Our target is a transverse strain of 0.42 % for SnO2 (rutile), with a tolerance of 0.08 %. The quantity to vary is the strain along [001] under uniaxial stress. Calculations are done with LDA in SIESTA. Only the settings -2, -1, +1 and +2 % are available for the calculations.

Step 1: run at +1 %. The value is -0.37 %. We have a value that is too low. It is known that a crystal that is stretched in one direction usually shrinks across it. That points the search toward -1 %. With -1 % we obtain 0.38 %. The value matches the target within the tolerance. The search is complete after two runs.